## Tuning the lattice parameter c of MnSe (rock salt) through the pressure

We look for the pressure that brings the lattice parameter c of MnSe (rock salt) to 9.15 Å, with a tolerance of 0.01 Å. The calculations use PBE as implemented in GPAW 26.7.0. The choice is restricted to the settings 0, 2, 4 and 6 GPa, since runs are possible at these values only.

The search begins at 0 GPa, with a result of 9.31 Å.

So far the value is too high. Since pressure usually shortens the lattice parameters, the next run moves to the side that this points to, with 4 GPa, and gives 9.15 Å.

This meets the tolerance, and the search ends here, having taken two runs in total.